**Exercise: a search through crystals that contain boron for a chosen formation energy**

Here we search for a formation energy of -0.3244 eV/atom, within 0.0300 eV/atom, among 13 crystals that contain boron. Candidates are calculated one at a time with r2SCAN+rVV10 in VASP.

For every candidate, the mean atomic mass is known in advance. Here are the values:

```
candidate,mean atomic mass (u)
InB3N4 (Imm2),25.4
In3B3PN5 (P3m1),39.8
TaBC2 (P6_3mc),53.9
GaBAsN (P3m1),42.4
B2PN (C2/m),16.7
BS (wurtzite),21.4
BP (P-6m2),20.9
GaBP2 (P-3m1),35.6
GaB5SbN5 (P3m1),26.3
In2B3As2N3 (R3m),45.4
GaB3As2N2 (P3m1),35.0
B2AsN (P-4m2),27.6
Al5BN6 (R3),19.1
```

For crystals that contain boron, a higher mean atomic mass mostly goes with a higher formation energy, according to earlier results. This helps us decide which candidate to try.

Starting with B2AsN, we get a formation energy of -0.0120 eV/atom. Since we are above the target, we move to a lower mean atomic mass and try BP, with a mean atomic mass of 20.9 u. This gives -0.0800 eV/atom. We need a lower result, which points to a lower mean atomic mass. B2PN, with 16.7 u, gives -0.3378 eV/atom. The result is within the tolerance, and this crystal is the one the search was after.